Can one of 10 crystals of three elements reach a band gap of 2.4 eV? A match within 0.1 eV counts. We test candidates one after another with HSE06@PBE, run in GPAW 26.7.0. A separate method, PBEsol, was used earlier to relax the crystal structures.

We already know the mean atomic mass of all candidates. Here it is.

| candidate | structure | mean atomic mass (u) |
|---|---|---|
| Au3SbS3 | R3c | 115.5 |
| MgZn3Te4 | P3m1 | 91.4 |
| NaLaS2 | R-3m | 56.5 |
| CsP4F13 | I-4 | 28.0 |
| NbTl3Se4 | I-43m | 127.7 |
| Ca2AsBr | P3m1 | 58.7 |
| TaAlO4 | I4_1md | 45.3 |
| GaInP2 | Aem2 | 61.6 |
| Pb2TeSe | R-3m | 155.2 |
| Si2SnO6 | C222 | 30.1 |

The choice follows a trend seen in earlier results for crystals of three elements. In these crystals, the band gap mostly falls as the mean atomic mass rises. A higher mean atomic mass usually means a smaller band gap.

NaLaS2 comes first. It gives 3.5 eV. To bring the value down, we need a higher mean atomic mass. MgZn3Te4 has 91.4 u and gives 2.2 eV. To bring the value up, we need a lower mean atomic mass. GaInP2 has 61.6 u and gives 1.9 eV. The rule of thumb fails for GaInP2. Its result lies further off. Clearly the mean atomic mass is not the only factor, so the search goes on. To bring the value up, we need a lower mean atomic mass. Ca2AsBr has 58.7 u and gives 2.5 eV. This crystal is the one that was sought, and the search stops.